Among 12 crystals of space group Cm, we want the one whose band gap lies within 0.10 eV of 1.54 eV. We calculate the band gap for one candidate at a time with RPBE, using Quantum ESPRESSO. Before these calculations, all structures had been relaxed with PBEsol.

The table below gives the known mean atomic mass of each candidate.

| candidate | mean atomic mass (u) |
|---|---|
| ZnPbS2 | 84.2 |
| NiPdPt6Si8 | 97.5 |
| LaScTa2O8 | 56.1 |
| Hg2SeS | 128.1 |
| GaInN2 | 53.1 |
| ZnSiO3 | 28.3 |
| AlGa2P3 | 43.2 |
| LaScNb2O8 | 41.5 |
| LaScTaNbO8 | 48.8 |
| ScAlInN3 | 38.1 |
| IrRu4 | 119.3 |
| Sc2GaIn3N6 | 49.0 |

We rely on a trend seen earlier for crystals of space group Cm: where the mean atomic mass is higher, the band gap is mostly smaller. This helps decide which candidate comes next.

Starting with ScAlInN3, we obtain 2.12 eV. To bring the value down toward the target, we try a higher mean atomic mass. GaInN2, at 53.1 u, gives 0.59 eV. According to a straight line through the two most recent results, the target corresponds to a mean atomic mass of about 43.8 u. The candidate closest to this value is AlGa2P3, with 43.2 u, and it produces 1.62 eV. That meets the requirement, and this crystal is the one the search was after. The search took three runs.